Finding the biaxial strain in the (100) plane that gives AlIn3Sb2As2 (C2) the right strain normal to the plane

Calculations with r2SCAN in VASP are used to track down the biaxial strain in the (100) plane at which the strain normal to the plane of AlIn3Sb2As2 (C2) comes to 0.868 %, allowing a margin of 0.200 %. Because runs can only be performed at -1.6, -0.8, +0.8 and +1.6 %, the question comes down to choosing among these settings.

Starting at +1.6 %, the calculation returns −1.704 %. It is known that a crystal that is stretched in a plane usually gets thinner across it. Since the value found so far is too low, the search shifts accordingly to +0.8 %, where the result is −0.849 %. On a linear estimate, the target lies at about −0.81 %. The nearest setting that can be used is −0.8 %, and it gives 0.836 %. This result is close enough to the target of 0.868 %, and the search stops.